At which pressure does the mean nearest-neighbour distance of Tl3AsSe3 (R3m) reach 2.747 Å, within 0.002 Å? PBE calculations in CP2K 2026.2 answer this. The answer is limited to the computed settings, which are 0, 1, 2 and 3 GPa.

A first calculation at 0 GPa yields 2.757 Å.

So far the value is too high. It is known that pressure usually brings the atoms closer together. Accordingly 2 GPa is tried next and yields 2.736 Å.

Drawing a straight line through the last two runs puts the target near 1.0 GPa. The closest available setting is 1 GPa, which gives 2.748 Å.

With this run the target of 2.747 Å is reached within the tolerance, after three runs in all.

The table below gives every run in the order it was made.

| pressure (GPa) | mean nearest-neighbour distance (Å) |
|---|---|
| 0 | 2.757 |
| 2 | 2.736 |
| 1 | 2.748 |